# Crystals of space group Pm-3m screened by bulk modulus

Question: which of the 8 crystals of space group Pm-3m has a bulk modulus of 55.9 GPa, within 2.0 GPa? The bulk modulus is calculated with PBE+D3(BJ) in VASP, one candidate at a time. Mean nearest-neighbour distance of the candidates, from earlier calculations:

\begin{tabular}{lr}
\hline
candidate & mean nearest-neighbour distance (Å) \\
\hline
Sr3PbO & 2.7863 \\
Se & 2.7928 \\
SrMg3O4 & 2.2832 \\
Ca3PbO & 2.6027 \\
Sr3MgO4 & 2.5031 \\
Te & 3.1544 \\
As & 2.6924 \\
S & 2.5442 \\
\hline
\end{tabular}

Earlier results for crystals of space group Pm-3m show that those with a larger mean nearest-neighbour distance mostly have a lower bulk modulus. This guides the choice among the candidates.

1. For S, the first candidate, the bulk modulus is 93.0 GPa.
2. Above the target, so the choice moves to a larger mean nearest-neighbour distance. Se (2.7928 Å) gives 79.4 GPa.
3. Too high. Next candidate, larger in mean nearest-neighbour distance: Te (3.1544 Å), with 57.1 GPa.

This crystal is the one sought, and the search ends.